The question to be answered is which of 12 crystals that contain titanium has a density of states near the Fermi level of 1.185 states/eV per atom, within 0.010 states/eV per atom. The density of states near the Fermi level is calculated for one candidate at a time with optB86b-vdW in VASP. The geometries were taken from an earlier relaxation carried out with PBEsol. Below, each candidate is listed together with its known mean atomic mass.

| candidate | mean atomic mass (u) |
|---|---|
| TiSiGe (Fdd2) | 49.5 |
| TiCrC2 (R-3m) | 31.0 |
| Ti5C2N3 (I4/mmm) | 30.5 |
| Ti2TaAl3 (Pmmm) | 59.6 |
| HfTi2CN2 (Imm2) | 52.4 |
| ZrTiCo4Si4 (C2/m) | 48.7 |
| Ti2CuRh (P4/mmm) | 65.5 |
| Zr2HfTi2N5 (R3m) | 52.7 |
| TiMoC (P3m1) | 51.9 |
| TiGaNi (P-62m) | 58.8 |
| TiNbSi2 (Immm) | 49.2 |
| TiSiGe (F222) | 49.5 |

For crystals that contain titanium, earlier results indicate that the density of states near the Fermi level is mostly higher where the mean atomic mass is higher. This trend is used in choosing the next candidate. The first candidate chosen is TiMoC. Its density of states near the Fermi level is calculated as 0.635 states/eV per atom. A value below the target calls for a crystal with a higher mean atomic mass. The choice falls on Ti2CuRh (65.5 u), which yields 1.181 states/eV per atom. Since the target of 1.185 states/eV per atom is met within the tolerance, this crystal is taken as the answer.